Target: a cohesive energy of 2.19 eV/atom, within 0.03 eV/atom, among 10 crystals of four elements. Calculations are Hartree-Fock in VASP 6.6.1, one candidate per run. Before these runs, the structures were relaxed with HSE06.

For each candidate I already have the mean atomic mass:

| candidate | structure | mean atomic mass (u) |
|---|---|---|
| LiAgB2Se4 | I-4 | 56.54 |
| ZnAlSbSe | R3m | 73.27 |
| AlCdAsS | R3m | 61.59 |
| AgTeCN | R3m | 65.37 |
| AgCSN | R3m | 41.49 |
| ZnInPTe | R3m | 84.69 |
| MgZnC2N4 | P2/m | 21.22 |
| LiAgB2S4 | I-4 | 33.08 |
| ZnAlAsSe | R3m | 61.56 |
| AlB2SbP2 | P3m1 | 38.72 |

Earlier results for crystals of four elements show that those with a higher mean atomic mass mostly have a lower cohesive energy. I use this to choose the next candidate.

The first candidate is LiAgB2S4, and its cohesive energy comes out as 2.61 eV/atom. That is too high, so next is a crystal with a higher mean atomic mass: LiAgB2Se4, at 56.54 u. It gives 2.22 eV/atom. This is within tolerance, so the search ends here after two runs.